The question is which share of N replaced by P brings the lattice parameter c of BN (wurtzite) to 4.57 Å, within 0.06 Å. Calculations with GFN1-xTB in tblite 0.8.0 answer it. The available settings are 0, 33.3, 66.7, 83.3 and 100 %. No others can be run.

Starting at 66.7 % yields 4.96 Å. The value is too high, and one run gives no direction. So the next run is at 0 %. It gives 4.21 Å. Fitting a straight line to the last two points puts the target at about 32 %. The run at 33.3 %, the nearest option, gives 4.60 Å. This is close enough to 4.57 Å. The search is complete.